Using PBEsol in the unnamed plane-wave code, I searched 15 films that contain tantalum for a density of states near the Fermi level of 0.674 states/eV per atom, within 0.030 states/eV per atom, one calculation at a time.

Before choosing, it helps to look at the mean nearest-neighbour distance of the candidates, which earlier calculations have already supplied. The table below gathers them.

```
candidate	crystal structure	film	mean nearest-neighbour distance (Å)
TaWMoP3(010)	Amm2	9.7 Å	2.4359
Ta10CoRuMo8(110)	–	9 Å, Ru at the surface	2.6630
Ta5Re2W5Mo3(100)	–	8 Å, Re at the surface	2.5996
HfTa2NbC4(010)	C2/m	6.3 Å	2.1178
TaC(11-20)	WC type	6.0 Å	2.1071
Ta10B2C3S5(11-20)	–	8 Å, B at the surface	2.2388
Ta2Si(101)	–	10 Å, Si at the surface	2.5655
TaWMo(100)	–	8 Å, Mo at the surface	2.6032
TaW(100)	Cmmm	8.0 Å	2.6676
Ta2Ni3(100)	P4/nmm	4.7 Å	2.4886
Ta2N(10-10)	P-31m	9.1 Å	2.0909
Ta8Co(110)	I4/mmm	6.8 Å	2.7117
TaNbRu2(110)	P4/mmm	8.6 Å	2.6264
Ta2Nb6Ru(101)	–	9 Å, Ta at the surface	2.6476
Ta8Pd(100)	I4/mmm	19.3 Å	2.7843
```

To pick the next candidate, I leaned on a pattern seen in earlier results for films that contain tantalum: where the mean nearest-neighbour distance is larger, the density of states near the Fermi level is mostly higher as well. The search opens with Ta8Pd(100), whose density of states near the Fermi level turns out to be 0.926 states/eV per atom. The value is too high, so the next candidate has a smaller mean nearest-neighbour distance: Ta2Si(101), at 2.5655 Å, giving 0.834 states/eV per atom. Drawing a straight line through the last two results, I expect the target near a mean nearest-neighbour distance of 2.1850 Å. The closest candidate left is Ta10B2C3S5(11-20), at 2.2388 Å, which gives 0.550 states/eV per atom. A straight line through the last two results puts the target at a mean nearest-neighbour distance of about 2.3814 Å. Of the remaining candidates, TaWMoP3(010) comes nearest (2.4359 Å), and it gives 0.656 states/eV per atom. With this, the search is over: this crystal is the one I was after.